The pressure at which the band gap of InCuO2 (R-3m) equals 0.316 eV, to within 0.007 eV, is found by calculations in VASP with PBE. Admissible settings: 0, 1.5, 3 and 6 GPa. No intermediate values can be computed.

The first run, at 0 GPa, gives 0.238 eV.

The first run, made at the end of the available range, gave too low a value. This leaves the settings on one side only. Of these, 3 GPa is next, and it yields 0.318 eV.

The result lies within the tolerance, and the search stops here, after two runs.

The interpolated setting for exactly 0.316 eV is about 2.92 GPa.